The search looks among 13 films with (11-20) faces that contain sulfur for one with an electron affinity of 2.20 eV, to within 0.08 eV. Candidates are calculated one after the other with PBE in GPAW 26.7.0.

The candidates and their mean nearest-neighbour distance, as found in earlier calculations, are as follows.

```
candidate         crystal structure   film  mean nearest-neighbour distance (Å)
GaInS3(11-20)                   R3c  9.7 Å                                 2.35
SnPb2SeS2(11-20)               P3m1  6.4 Å                                 2.65
CdHgS2(11-20)                  P3m1  8.4 Å                                 2.51
ZnHgSeS(11-20)                  R3m  4.1 Å                                 2.37
ZnCdSeS(11-20)                 P3m1  8.2 Å                                 2.41
MgZn2CdS4(11-20)               P3m1  9.9 Å                                 2.36
Zn2SeS(11-20)                   R3m  4.0 Å                                 2.31
In2CS(11-20)                    R3m  5.8 Å                                 2.26
NaScTeS(11-20)                  R3m  6.0 Å                                 2.64
BaAg2S2(11-20)                P-3m1  4.4 Å                                 2.59
Y2Se2S(11-20)                 P-6m2  8.8 Å                                 2.70
ZnCd2S3(11-20)                 P3m1  8.1 Å                                 2.41
RbYS2(11-20)                   R-3m  4.1 Å                                 2.79
```

Earlier results for films with (11-20) faces that contain sulfur show that those with a larger mean nearest-neighbour distance mostly have a smaller electron affinity. This guides the choice of the next candidate.

First, ZnHgSeS(11-20) is calculated. Its electron affinity is 4.06 eV. The result is above the target. The next candidate, Y2Se2S(11-20), has a larger mean nearest-neighbour distance of 2.70 Å and gives 3.31 eV. Since the value is too high, the search turns to a larger mean nearest-neighbour distance, choosing RbYS2(11-20) (2.79 Å). It gives 2.21 eV. That matches the target of 2.20 eV, and the search stops with this crystal.